# Searching point defects in crystals that contain molybdenum for a wanted change in volume per atom

The question is which of 16 point defects in crystals that contain molybdenum has a change in volume per atom of 10.39 %, within 0.20 %. It is answered by calculating the change in volume per atom of the candidates one by one, with PBE+D3(BJ) in VASP. The distance to the site's neighbours of each candidate is known from earlier calculations and is listed in the following table.

```
candidate   crystal structure                                                              defect  mean distance to neighbours (Å)
WMoP2Cl2                 P3m1                                          Se-doped, cell of 24 atoms                             2.52
ReMo3Se2S6                 Cm                                                            16.7% Cl                             2.72
MoSeS                   P-6m2                                                             12.5% N                             2.02
MoSnSe2S2                P3m1                                          Sb-doped, cell of 24 atoms                             2.77
W3MoSe4S4                  Cm                                                            12.5% Cl                             2.51
Mo4TeSe5S2               P3m1                                           P-doped, cell of 36 atoms                             2.42
TaWMo2Se8                P3m1                                          Br-doped, cell of 36 atoms                             2.64
ReMoSn2S8                Pmm2                                          Bi-doped, cell of 24 atoms                             2.74
WMoSeS3                  P3m1                                                            16.7% Nb                             2.50
WMoTeSe3                 P3m1                                          Nb-doped, cell of 24 atoms                             2.65
W3MoTe2Se6               P3m1                                          As-doped, cell of 36 atoms                             2.54
Mo4Te3Se5                P3m1                                          As-doped, cell of 36 atoms                             2.53
ReWMo2S8                 Imm2                                                             6.25% N                             2.04
MoS2                 P6_3/mmc                                                               25% I                             2.83
Mo2TeS3                  Imm2                                          Sb-doped, cell of 24 atoms                             2.78
WMoTeS3                  P3m1  Br-doped, +3% biaxial strain in the (0001) plane, cell of 24 atoms                             2.65
```

In earlier results for point defects in crystals that contain molybdenum, crystals with a larger distance to the site's neighbours mostly showed a larger change in volume per atom. Candidates are therefore picked with this trend in mind.

The search is started with ReMo3Se2S6 with 16.7% Cl. Its change in volume per atom comes out as 1.85 %. The result lies below the target. For this reason MoS2 with 25% I is taken next, as its distance to the site's neighbours is larger (2.83 Å). A value of 10.36 % is obtained. Since the result is close enough to the target, 10.39 %, this crystal is taken as the answer.